Searching crystals that contain cobalt for a chosen volume per atom

Which of 12 crystals that contain cobalt has a volume per atom of 9.503 Å³, within 0.200 Å³? We calculate the volume per atom with PBEsol in Quantum ESPRESSO, one candidate at a time.

The following table shows the known mean atomic mass of each candidate.

```
candidate   structure  mean atomic mass (u)
Al2CoNi          P2_1                 42.90
CdCo3N          Pm-3m                 60.64
CoNi2Si       Heusler                 51.10
Co3Sn2S2         R-3m                 68.33
MnCr2Co          P3m1                 54.47
MnCoTe2         P-3m1                 92.27
MnCoNi3Pt3      P-4m2                109.40
CdCo           P6/mmm                 85.67
CoPd2RuGe2      P-6m2                 86.35
Nb2Co2SiGe      P-4m2                 67.40
Sc2V2CoCu      P4/mmm                 52.38
Mn2CoO4        spinel                 33.26
```

The choice of candidate is guided by earlier results for crystals that contain cobalt, in which a higher mean atomic mass mostly came with a larger volume per atom.

1. The search starts with MnCoNi3Pt3, which gives 12.581 Å³.
2. Too high. The next choice is CoPd2RuGe2, with a lower mean atomic mass of 86.35 u, and it yields 13.539 Å³.
3. With CoPd2RuGe2, the value moved away from the target. The rule of thumb does not hold here, which means the mean atomic mass is not all that counts. We continue. Since the result is above the target, we look for a lower mean atomic mass. Sc2V2CoCu, at 52.38 u, gives 14.808 Å³.
4. Against the rule of thumb, Sc2V2CoCu took us further from the target. The mean atomic mass is clearly not the only factor, so the search continues. Since the result is above the target, we look for a lower mean atomic mass. Mn2CoO4, at 33.26 u, gives 9.490 Å³.

Since this is close enough to 9.503 Å³, we have found the crystal and stop here after four runs.